Goal: a change in volume per atom of -7.200 % for Ni2Ge (P6_3/mmc), within 0.300 %, by tuning the pressure. Calculations: LDA in CP2K. Runs are possible at 5, 10, 15 and 20 GPa and at no other setting.

The first run, at 10 GPa, gives -4.003 %. Above target. One run is not enough to choose a direction, so next is 15 GPa, giving -5.704 %.

The linear estimate from the last two runs is about 19.4 GPa. I used 20 GPa, the closest setting, and got -7.252 %. This is within tolerance, so the search ends after three runs.